At which strain along [001] under uniaxial stress does the volume per atom of Mg3ZnTe4 (Cmmm) reach 25.070 Å³, within 0.030 Å³? We answer this with PBEsol calculations in VASP. The available runs cover -1.5, 0, +1.5 and +3 % and no other settings.

Starting at +1.5 %, the calculation gives 25.518 Å³.

Because stretching a crystal usually gives it more volume, a result that is too high points to −1.5 % as the next setting. That run gives 25.085 Å³.

This value falls within the tolerance, and the search concludes.